Screening crystals that contain yttrium for a target band gap

The question addressed is which of 10 crystals that contain yttrium reaches a band gap of 3.755 eV, within 0.100 eV. The band gap is obtained candidate by candidate from TPSS calculations in VASP.

Earlier calculations provide the mean nearest-neighbour distance for every candidate, as given in the following table.

```
candidate   structure  mean nearest-neighbour distance (Å)
YRh         CsCl type                                 2.95
YScTa2O8           P2                                 1.98
YGaN2            R-3m                                 2.27
YMn6Ge4Sn2      P-6m2                                 2.63
YAlO3        P6_3/mmc                                 1.94
YSb         rock salt                                 3.10
KYMgN2          P-4m2                                 2.42
YIr         CsCl type                                 2.95
YSe         rock salt                                 2.88
YAlO3          I4/mcm                                 1.97
```

Since earlier results for crystals that contain yttrium show a smaller band gap mostly where the mean nearest-neighbour distance is larger, the candidates are chosen with this in view. The first candidate is KYMgN2, with a calculated band gap of 1.111 eV. The value is below the target. A smaller mean nearest-neighbour distance is therefore sought, and YAlO3 (P6_3/mmc) (1.94 Å) is calculated next, giving 3.681 eV. It is thus the crystal that was sought, and the search ends here.